Search among crystals that contain tantalum for a target Young's modulus

Which of 14 crystals that contain tantalum has a Young's modulus of 286 GPa, within 10 GPa? The Young's modulus is calculated with PET-OMAD-S in UPET 0.3.1, one candidate at a time. For each candidate, the mean nearest-neighbour distance from earlier calculations is:

```
candidate	mean nearest-neighbour distance (Å)
TaW2Si3Ge3 (Cm)	2.631
TiTa2NbC4 (I-4m2)	2.192
Ta2NbCN2 (Pm)	2.089
ZrTaMoSi6 (P2)	2.559
ZrTi2TaSi4 (Cmmm)	2.620
Li2ScTaTe4 (P2/m)	2.831
TaNbC2 (Cm)	2.208
Ta2AsP (Imm2)	2.534
TaNbMo2 (P4/mmm)	2.764
TaC (P6_3/mmc)	2.129
TaRuWMo (F-43m)	2.717
Ta2WSi6 (C222)	2.550
Ta2NbV3C6 (P-6)	2.016
TaMo3N4 (P2/m)	2.174
```

The choice is guided by earlier results for crystals that contain tantalum: a larger mean nearest-neighbour distance usually comes with a lower Young's modulus.

The first candidate is TaC, with a Young's modulus of 225 GPa.

The value falls short of the target, so the next candidate has a smaller mean nearest-neighbour distance. Ta2NbV3C6, at 2.016 Å, gives 292 GPa.

This meets the target within the tolerance, so the search ends here with this crystal.